For HfTi2NbSi4 (Pmmm), we search for the pressure that gives a mean nearest-neighbour distance of 2.6022 Å within 0.0020 Å, using PET-MAD-S 1.6 in UPET 0.3.1. The data set contains runs at 0, 2.5, 5, 7.5 and 10 GPa only.

The first run, at 7.5 GPa, gives 2.5784 Å. So far the result is too low. Because pressure usually brings the atoms closer together, the next run uses 5 GPa and obtains 2.5854 Å.

A straight line through the last two runs reaches the target at about -1.0 GPa. The nearest available setting is 0 GPa, which gives 2.6034 Å. This lies within the tolerance, so the search stops.